The task is to find, among 12 crystals that contain manganese, a crystal with a net spin moment per atom of 1.190 μB, within 0.060 μB. Candidates are calculated one after another with PBE in GPAW. All structures were first relaxed with PBEsol, and the calculations were then performed on them. Earlier calculations give the density of states near the Fermi level for each candidate, as shown below.

```
candidate              DOS within 0.2 eV of the Fermi level (states/eV per atom)
MnIrSb (half-Heusler)                                                       0.42
Mn2FePd3 (Pmmm)                                                             0.71
MnGaFeBi (Pmn2_1)                                                           0.65
Mn2Fe5Pt (Amm2)                                                             1.24
MnW2B2 (P4/mbm)                                                             0.46
Mn3GaCo3Ge (P4mm)                                                           0.82
MnFeB8 (P2/m)                                                               0.19
Mn5Co4Pt (P4/mmm)                                                           0.75
MnFePd6 (P4/mmm)                                                            0.69
MnFeCo3Ni3 (P4mm)                                                           1.18
CaMnFeAs2 (I-4m2)                                                           0.65
Mn2FePt3 (Pmmm)                                                             0.91
```

In earlier results for crystals that contain manganese, the density of states near the Fermi level and the net spin moment per atom mostly rise together: a higher density of states near the Fermi level goes with a larger net spin moment per atom. This is used to select the next candidate.

1. The first candidate is MnIrSb, and its net spin moment per atom comes out as 1.004 μB.
2. The value is below the target, which points to a higher density of states near the Fermi level. Accordingly, MnW2B2 (density of states near the Fermi level 0.46 states/eV per atom) is calculated and gives 0.390 μB.
3. Against expectation, the result for MnW2B2 is further from the target than before. Other factors besides the density of states near the Fermi level must play a role. We continue. Since the value lies below the target, Mn3GaCo3Ge follows, with its higher density of states near the Fermi level of 0.82 states/eV per atom. It yields 1.179 μB.

This crystal is therefore the one that was sought, and the search ends here.